We look for a crystal with an electron affinity of 3.776 eV, within 0.100 eV, among 12 films with (100) faces. Candidates are calculated one at a time with WC, using SIESTA 5.4.2. Before these calculations, the structures were relaxed with PBE. Earlier calculations give the band gap of each candidate, as listed below.

| candidate | crystal structure | film | band gap (eV) |
|---|---|---|---|
| Ga5Sb4As(100) | Imm2 | 4.3 Å | 1.100 |
| YAlGaN3(100) | P2_1 | 15.3 Å | 2.273 |
| LaNbSi2O8(100) | I-4m2 | 3.5 Å | 1.140 |
| PdSeS(100) | Pca2_1 | 8.8 Å | 0.633 |
| GaIn2As2N(100) | Imm2 | 7.8 Å | 0.764 |
| Sr2TiSnO6(100) | I4/m | 8.5 Å | 2.318 |
| Mg2SiSnN4(100) | I-4 | 4.7 Å | 0.725 |
| Al2O3(100) | C2/m | 5.8 Å | 4.134 |
| Pb3SeS2(100) | Imm2 | 4.3 Å | 1.718 |
| MgCd4TeS4(100) | I-4m2 | 8.6 Å | 1.264 |
| HfO2(100) | P4_2/nmc | 9.0 Å | 3.187 |
| Si2Ge2SnC(100) | Imm2 | 3.8 Å | 0.810 |

Since earlier results for films with (100) faces mostly pair a larger band gap with a smaller electron affinity, the band gap of each candidate serves as a guide to its electron affinity.

We start with Pb3SeS2(100), which gives 3.163 eV.

That is too low. A candidate with a smaller band gap is needed, so Ga5Sb4As(100) (1.100 eV) comes next and gives 3.753 eV.

This crystal meets the requirement, and the search ends here.